Selecting among crystals that contain indium by shear modulus

Which of 11 crystals that contain indium has a shear modulus of 65.29 GPa, within 2.00 GPa? To answer this, the shear modulus is calculated for one candidate at a time with r2SCAN+rVV10 in the unnamed plane-wave code.

The table below gives the volume per atom of each candidate, taken from earlier calculations.

| candidate | structure | volume per atom (Å³) |
|---|---|---|
| In4As3P | Amm2 | 27.44 |
| GaIn3Se3S | Pm | 27.32 |
| In2S3 | R-3c | 22.06 |
| ScInO3 | R-3 | 12.12 |
| In2AsP | P3m1 | 26.76 |
| InAgO2 | R-3m | 14.57 |
| Al2Ga3InN6 | P31m | 11.56 |
| Al3In3Bi3As2P | Cm | 29.37 |
| In2O3 | Pbcn | 12.24 |
| AlInBiAs | R3m | 29.86 |
| Al3In3Bi3AsP2 | Cm | 28.88 |

In earlier results for crystals that contain indium, a lower shear modulus was mostly found where the volume per atom was larger. This relation, limited to crystals that contain indium, is used to select candidates.

The first candidate is In2S3, with a shear modulus of 28.09 GPa. The value is too low. A crystal with a smaller volume per atom is taken next, ScInO3 (12.12 Å³), and gives 77.96 GPa. On a straight line through the two latest results, the target corresponds to a volume per atom of about 14.65 Å³. Among the remaining candidates InAgO2 is nearest, with 14.57 Å³. Its value is 30.02 GPa. Joining the last two results by a straight line gives a volume per atom of about 12.77 Å³ for the target. In2O3 (Pbcn), with 12.24 Å³, is the closest of those remaining and gives 75.91 GPa. The search ends here without a result. By the rule applied and the data gathered, the volume per atom of the wanted crystal ought to lie between 12.24 Å³ and 14.57 Å³. No remaining candidate has a value in this window. The closest approach was 75.91 GPa, for In2O3 (Pbcn).